Among 11 crystals that contain hafnium, the one with a longitudinal speed of sound of 4.408 km/s, within 0.080 km/s, was sought by calculating one candidate after another with PBEsol in VASP 6.6.1.

The following table gathers the mean nearest-neighbour distance of the candidates, taken from earlier calculations.

| candidate | structure | mean nearest-neighbour distance (Å) |
|---|---|---|
| ZrHfCN | P4/mmm | 2.2890 |
| HfWSi | Ima2 | 2.5906 |
| HfZnN2 | I4_1/amd | 2.1751 |
| KLaHf2O6 | P4/mmm | 2.1971 |
| HfGeSn2O8 | Pmmm | 2.0042 |
| HfZn2Ge | P4/mmm | 2.7627 |
| HfNF | half-Heusler | 2.2092 |
| Hf3C2N | P-3m1 | 2.2672 |
| Sr2HfPbO6 | P4/mmm | 2.2296 |
| MgHf2B6 | R-3m | 2.0229 |
| ZrHf3CN | Amm2 | 2.2340 |

The choice of candidates was guided by a trend seen earlier for crystals that contain hafnium: where the mean nearest-neighbour distance is larger, the longitudinal speed of sound is mostly lower. For ZrHf3CN, the first candidate, the calculated longitudinal speed of sound is 5.393 km/s. The value is too high, which points to a crystal with a larger mean nearest-neighbour distance, and ZrHfCN, whose mean nearest-neighbour distance is 2.2890 Å, yields 7.163 km/s. Against the expected trend, the result for ZrHfCN lies further from the target, a sign that more than the mean nearest-neighbour distance matters. The search proceeds. Being too high, the result leads to HfZn2Ge, a candidate with a larger mean nearest-neighbour distance of 2.7627 Å. Its calculation gives 4.432 km/s. This is the crystal the search was looking for, so no further candidates were examined.